The question was at which strain along [001] under uniaxial stress the minimum direct gap of Zn5Te4Se (Cm) comes to 2.12 eV, within 0.01 eV. We answered it with HSE06 calculations in VASP. The calculations used structures that had previously been relaxed with r2SCAN. The accessible settings are restricted to 0, +1, +2 and +3 %.

A first calculation at +1 % yielded 2.06 eV. The result fell short of the target. A second run at +2 % was needed to see which way to move, and it gave 2.00 eV.

The last two runs define a straight line that meets the target at roughly 0.0 %. The nearest setting we could use was 0 %, and it gave 2.12 eV. This meets the tolerance. In total, the search required three runs.